We want to know the pressure for which the volume per atom of ZnTe (zinc blende) comes to 27.697 Å³ within 0.050 Å³. Calculations with SevenNet-l3i5+D3(BJ), carried out in SevenNet, will tell us. The set of possible settings is fixed: runs can be made at 0, 0.5, 1, 1.5 and 2 GPa, but not at any other value.

We begin with a run at 0.5 GPa, which gives 28.051 Å³.

Since the value is too high and pressure lowers the volume per atom, there is no need to test settings on the other side. The next run, at 1 GPa, produces 27.795 Å³.

The direction was right, the distance too small. Going on to 1.5 GPa, we get 27.548 Å³.

No available setting meets the target of 27.697 Å³. It lies between the results for the neighbouring settings 1 GPa and 1.5 GPa, yet both miss it by more than the tolerance allows. Of these, 1 GPa comes closest with 27.795 Å³, while linear interpolation between them places the target at roughly 1.20 GPa.